This search covers 8 crystals of four elements. The target is a formation energy of 0.41 eV/atom, with a tolerance of 0.06 eV/atom, and I calculate the candidates singly with PBEsol in VASP. The following table lists the known mean atomic mass for each candidate.

| candidate | mean atomic mass (u) |
|---|---|
| CuTeCN (P6_3mc) | 54.3 |
| B3SbAsP (P3m1) | 43.3 |
| MgZn2HgO4 (Ima2) | 52.5 |
| YAlGa2N4 (P3m1) | 38.9 |
| Cu2HgSiS4 (I-42m) | 60.5 |
| LuScAl2O6 (R3) | 37.0 |
| Cd2SeSO8 (Amm2) | 38.7 |
| YAl2InN4 (I-4m2) | 39.2 |

To choose the next candidate, I relied on earlier results for crystals of four elements: in these, a higher mean atomic mass mostly comes with a higher formation energy.

The first candidate is YAl2InN4, with a formation energy of −0.92 eV/atom. The value is below the target. I therefore chose CuTeCN, with its higher mean atomic mass of 54.3 u, and got 0.38 eV/atom. This crystal meets the target of 0.41 eV/atom, and I stopped the search here.